My aim was to find a crystal among 11 crystals that contain aluminium with a band gap of 0.99 eV, allowing a deviation of 0.10 eV. Each candidate was calculated separately with r2SCAN in GPAW.

From earlier calculations, I already knew the formation energy of each candidate. These values are listed here:

| candidate | structure | formation energy (eV/atom) |
|---|---|---|
| AlIn2As2N | I-4m2 | -0.2334 |
| Y3AlF12 | Im-3m | -4.1904 |
| AlB3AsN3 | Cm | -0.5662 |
| Al6Sb4AsP | Pm | -0.3688 |
| Sc2Al3InCd3O12 | Cm | -2.5736 |
| AlSb2As2N | I-4m2 | 0.2942 |
| Al3Ga4As7 | Cm | -0.5310 |
| AlIn2BSb2As2 | Amm2 | -0.0293 |
| Sc2AlBiO6 | R3 | -2.9663 |
| Sr2NbAlO6 | Fm-3m | -3.2922 |
| Al2Ga5Ge | P3m1 | 0.1738 |

Among crystals that contain aluminium, a higher formation energy mostly goes with a smaller band gap, according to earlier results. This helped me decide which candidate to try.

1. My first calculation was for Al2Ga5Ge, with a result of 0.00 eV.
2. Because the result was too low, I looked for a lower formation energy and chose Al3Ga4As7 at -0.5310 eV/atom. I got 1.63 eV.
3. I drew a straight line through my last two results, which reaches the target at a formation energy of roughly -0.2543 eV/atom. I therefore chose AlIn2As2N, whose formation energy is -0.2334 eV/atom, and got 0.00 eV.
4. Using the last two results for a linear estimate, I expected the target at a formation energy of about -0.4142 eV/atom. Among the remaining crystals, Al6Sb4AsP with -0.3688 eV/atom was the nearest, and its result was 0.93 eV.

So this is the crystal I was searching for, and I stopped at this point.